This section records a search among 11 crystals that contain oxygen for one with a minimum direct gap of 6.254 eV, within 0.200 eV. Each candidate was calculated in turn with r2SCAN+D4 in VASP 6.6.1. The crystal structures come from an earlier relaxation with PBEsol.

For all candidates, the mean atomic mass was known beforehand. It is listed here.

```
candidate	structure	mean atomic mass (u)
Al2O3	C2/m	20.39
CsClO4	P4_2/nmc	38.73
Cd3Te3O10	P2_1	55.00
SiO2	P4_12_12	20.03
ZnO	wurtzite	40.69
AlGaIn2O6	P-6m2	42.23
AlGaO3	R3c	28.94
SiO2	fluorite	20.03
Ag2TeO3	C2/m	65.22
Cu3AgO2	R-3m	55.08
SiO2	P3_121	20.03
```

For crystals that contain oxygen, earlier results indicate that a higher mean atomic mass mostly goes with a smaller value of minimum direct gap, and I chose the candidates with this in mind.

1. I started with Al2O3, which gives 5.781 eV.
2. That is too low, so I turned next to a crystal with a lower mean atomic mass: SiO2 (P4_12_12), whose mean atomic mass is 20.03 u. It gives 6.214 eV.

I therefore take this crystal as the answer to the search, after two runs in total.